Sought is a crystal among 16 zinc-doped crystals whose maximum gap near the Fermi level is 2.6 eV (within 0.1 eV). Candidates are calculated one after the other with PBEsol, using Quantum ESPRESSO.

Values of distance to the site's neighbours, known for each candidate from previous calculations, are summarised in the following table.

```
candidate  crystal structure                                                                defect  mean distance to neighbours (Å)
Sc3In2N5                C2/m                                            Zn-doped, cell of 30 atoms                           2.2907
LiNbS3                   R-3                                            Zn-doped, cell of 30 atoms                           2.5097
MgMnO3                   R-3                                            Zn-doped, cell of 40 atoms                           2.1218
LiH2N                    I-4                                            Zn-doped, cell of 32 atoms                           2.0421
GaBAsP                   R3m  Zn-doped, −1.2% biaxial strain in the (0001) plane, cell of 28 atoms                           2.2870
LiAlO2              P4_12_12                                            Zn-doped, cell of 32 atoms                           2.0787
ScGaInN3                P3m1                                            Zn-doped, cell of 24 atoms                           2.2212
La2ScAlO6                R-3                                            Zn-doped, cell of 40 atoms                           2.0137
BN                  wurtzite                                            Zn-doped, cell of 36 atoms                           1.8324
Li2TaNbO6                 R3                                            Zn-doped, cell of 40 atoms                           2.1618
AlInS3                   R32                                            Zn-doped, cell of 30 atoms                           2.5340
Mg2VBr6                P-31m                                            Zn-doped, cell of 27 atoms                           2.6156
Sc3InN4                 R-3m                                            Zn-doped, cell of 32 atoms                           2.2838
GaIn2P3                 P3m1                                            Zn-doped, cell of 24 atoms                           2.3539
ScAl2GaN4               P3m1                                            Zn-doped, cell of 32 atoms                           2.0255
AlBPN                   P3m1                                            Zn-doped, cell of 36 atoms                           1.9737
```

Among zinc-doped crystals, a larger distance to the site's neighbours has mostly been found together with a smaller maximum gap near the Fermi level in earlier results. The choice of the next candidate was guided by this.

A first calculation for Zn-doped La2ScAlO6 yields 4.0 eV. Too high a value is found, so the search moves to a larger distance to the site's neighbours. For Zn-doped ScGaInN3, with 2.2212 Å, 1.4 eV is obtained. Following a straight line through the last two results, a distance to the site's neighbours of about 2.1254 Å should fit. Zn-doped MgMnO3, with 2.1218 Å, is the nearest remaining and gives 1.8 eV. The result is below the target. Zn-doped LiH2N, whose distance to the site's neighbours is smaller (2.0421 Å), is calculated next, and 2.6 eV is obtained. The search is complete at this point. The crystal sought is this one, found after four runs.